### Finding the strain along [111] under uniaxial stress that gives FeSi (P2_13) a chosen mean nearest-neighbour distance

For FeSi (P2_13), a mean nearest-neighbour distance of 2.266 Å is targeted, with a tolerance of 0.001 Å. The strain along [111] under uniaxial stress is varied, and each setting is calculated with PBEsol in VASP. The available runs cover the settings -1.6, -0.8, 0, +0.8 and +1.6 %. No other setting can be run.

Starting at +0.8 %, the calculation returns 2.263 Å. The value obtained so far was too low. It is known that stretching a crystal usually moves its atoms apart. The next run therefore used +1.6 %, on the side this points to. It gave 2.266 Å. This result lies within the tolerance, so the search ends here.